Identifying a crystal with a specified elastic constant C44 among crystals of space group I4/mmm that contain fluorine

The aim is to find which of 10 crystals of space group I4/mmm that contain fluorine has an elastic constant C44 of 31.9 GPa, within 1.0 GPa. The elastic constant C44 is calculated for one candidate at a time with PBEsol in VASP.

Earlier calculations provide the formation energy for all candidates, as listed below.

```
candidate	formation energy (eV/atom)
K2MgF4	-3.156
Li3Cl2F	-2.155
Cs2HgF4	-2.219
Zn2CdBr4F2	-1.255
K2MgH2F2	-1.712
SrCa2F6	-3.953
Sr2Ti2P2OF2	-2.465
Rb2MgF4	-3.134
Zn3Br4F2	-1.252
Na2MgF4	-3.057
```

The choice was guided by earlier results for crystals of space group I4/mmm that contain fluorine, in which a higher formation energy mostly comes with a lower elastic constant C44. The search begins with K2MgH2F2, which gives 15.5 GPa. Because the result is too low, Na2MgF4 is calculated next, as its formation energy of −3.057 eV/atom is lower. It gives 26.5 GPa. From the last two results, a linear estimate gives roughly −3.717 eV/atom for the formation energy. The candidate left that comes nearest is SrCa2F6 (−3.953 eV/atom). It gives 32.0 GPa. This is the crystal being searched for, and the search ends after three runs.